Target for PtRuS4 (Cmmm): a volume per atom of 18.26 Å³, within 0.06 Å³. I change the pressure and calculate each setting with PET-OMat-S in UPET. Runs are possible at 0, 3, 6 and 9 GPa and at no other setting.

The first run, at 3 GPa, gives 17.81 Å³. The current value is too low, and pressure lowers the volume per atom. That points me to 0 GPa, which came out at 18.25 Å³. Close enough to 18.26 Å³. Search done.